### The share of In replaced by Y at which ScAlInN3 (P3m1) reaches a chosen band gap

I looked for the share of In replaced by Y at which ScAlInN3 (P3m1) has a band gap of 1.581 eV, allowing 0.020 eV either way, using PBEsol in VASP. The calculations can only be carried out at 0, 33.3, 66.7 and 100 %, so the answer is limited to these settings.

The starting point was 33.3 %, where the result was 1.528 eV.

Since the value was too low and the direction was not yet known, I made a second run at 0 %, obtaining 1.615 eV. No setting meets the requirement. The target of 1.581 eV lies between the results for 0 % and 33.3 %, which are neighbouring settings, but neither result is within the tolerance. The closer of the two is 0 %, with 1.615 eV. A straight line between the two results reaches 1.581 eV at about 13 %.